Finding the share of Si replaced by Pb at which HfNiSi (half-Heusler) reaches a target lattice parameter a

The question here is the share of Si replaced by Pb at which the lattice parameter a of HfNiSi (half-Heusler) comes to 6.144 Å, within 0.020 Å. It is answered by calculations with PBEsol in Quantum ESPRESSO. Calculations can be done at 0, 25, 50, 75 and 100 % and at no other setting.

A first calculation at 75 % yields 6.037 Å. The value is too low. Since a single run does not show the direction, a second one follows at 25 % and gives 5.841 Å. The last step went the wrong way, so the next run is at 100 %, on the other side. It gives 6.132 Å. With this value the target of 6.144 Å is met, and no further run is needed.